The task is to find the pressure that brings the static permittivity of TiO2 (I4_1/amd) to 51.4, within 0.7. Calculations with PBE in VASP 6.6.1 answer it. We restrict the search to 0, 4, 8 and 12 GPa, since the setup allows runs at these settings only.

At 0 GPa, the first calculation yields 59.4. At the outermost setting the first run gives a value that is too high. The remaining candidates all lie on one side, and the next run, with 8 GPa, gives 47.2. A linear estimate from the last two runs puts the target near 5.2 GPa. We run the nearest available setting, 4 GPa, and get 51.8. The value is close enough to 51.4, so no further runs follow.